Here 12 films that contain fluorine are searched for an electron affinity of 2.2 eV, within 0.1 eV, with one candidate at a time calculated by PBEsol in GPAW. For each candidate, earlier calculations give the band gap shown in the table.

| candidate | crystal structure | film | band gap (eV) |
|---|---|---|---|
| MgCdF4(100) | Cmmm | 3.5 Å | 3.0 |
| CsSO2F(010) | Pnma | 6.3 Å | 4.4 |
| SrF2(111) | fluorite | 10.0 Å | 6.5 |
| Cd3Br4F2(100) | I4/mmm | 7.9 Å | 2.3 |
| BaClF(100) | P4/nmm | 10.9 Å | 5.0 |
| NaTlF2(11-20) | R-3m | 3.5 Å | 4.1 |
| CsRbSnF6(11-20) | P3m1 | 12.4 Å | 5.1 |
| CrF3(10-10) | R-3c | 5.7 Å | 0.5 |
| SnF2(001) | P2_12_12_1 | 8.2 Å | 3.6 |
| ScOF(010) | P2_1/c | 7.7 Å | 2.7 |
| CsBrF(110) | I4/mmm | 12.1 Å | 2.6 |
| SrCdF4(11-20) | R-3m | 5.9 Å | 3.9 |

Earlier results for films that contain fluorine show that those with a larger band gap mostly have a smaller electron affinity, which guides the choice among these candidates.

First comes CsBrF(110), with an electron affinity of 3.0 eV.

With the result above the target, SnF2(001) is chosen for its larger band gap of 3.6 eV. It gives 2.2 eV.

The crystal thus meets the target within the tolerance, and the search ended.